## Finding the biaxial strain in the (0001) plane that gives Zn2Cd3HgSe6 (P3m1) its target density

The question for Zn2Cd3HgSe6 (P3m1) is at which biaxial strain in the (0001) plane its density reaches 5.702 g/cm³, within 0.008 g/cm³. We are answering it with PBE calculations in GPAW. The available settings are -0.75, 0, +0.75 and +1.5 %, and nothing in between can be run.

We started at +1.5 % and got 5.599 g/cm³. So far the result is too low. Since stretching a crystal usually lowers its density, we moved to +0.75 % next, and that gave 5.652 g/cm³.

Following a straight line through the last two runs, the target should be near +0.04 %. At 0 %, the nearest setting available, we get 5.705 g/cm³. This meets the target of 5.702 g/cm³ within the tolerance, and the search is finished.